Calculations with PBEsol in VASP 6.6.1 are used to find a biaxial strain in the (001) plane for La2AlFeO6 (C2/m). At that setting, the density should equal 6.57 g/cm³ within 0.01 g/cm³. Runs are possible at 0, +1, +2 and +3 %, and at no other setting.

The search starts at 0 %, which gives 6.65 g/cm³. The current value is too high. We recall that stretching a crystal usually lowers its density. This points to +2 % as the next setting, and the calculation gives 6.48 g/cm³.

A straight line through the last two runs reaches the target at about +0.9 %. The nearest available setting is +1 %. It gives 6.57 g/cm³. The target of 6.57 g/cm³ is thus met. The search required three runs.